There are 9 crystals of space group P-3m1 to choose from. The aim is a minimum direct gap of 2.19 eV, within 0.10 eV. Candidates are calculated one after the other with vdW-DF3-opt2 in Quantum ESPRESSO. The mean nearest-neighbour distance of each candidate is known from earlier calculations. The values are listed below.

```
candidate   mean nearest-neighbour distance (Å)
Mg4ZnSnO6                                 2.158
Ba3Zr2HfO9                                2.269
Ba3Zr2TiO9                                2.211
Pb3Te2Se                                  3.171
Ba3Zr2PbO9                                2.275
BaCaLi2As2                                2.811
BaCaLi2Sb2                                2.989
Mg4ZnHgO6                                 2.145
BaCaLi2Bi2                                3.047
```

For crystals of space group P-3m1, earlier results indicate that the mean nearest-neighbour distance and the minimum direct gap tend to move in opposite directions. This informs which candidate to try. We begin with Ba3Zr2HfO9. The result is 3.52 eV. This is too high. The next candidate should have a larger mean nearest-neighbour distance. We take BaCaLi2As2, with a mean nearest-neighbour distance of 2.811 Å. It gives 0.88 eV. This is too low. The next candidate should have a smaller mean nearest-neighbour distance. We take Ba3Zr2PbO9, with a mean nearest-neighbour distance of 2.275 Å. It gives 2.99 eV. This search closes without a result after three runs. Its guiding rule and the values found so far point to a mean nearest-neighbour distance above 2.275 Å and below 2.811 Å. No candidate left untried lies in that window. The best approach was 2.99 eV, for Ba3Zr2PbO9.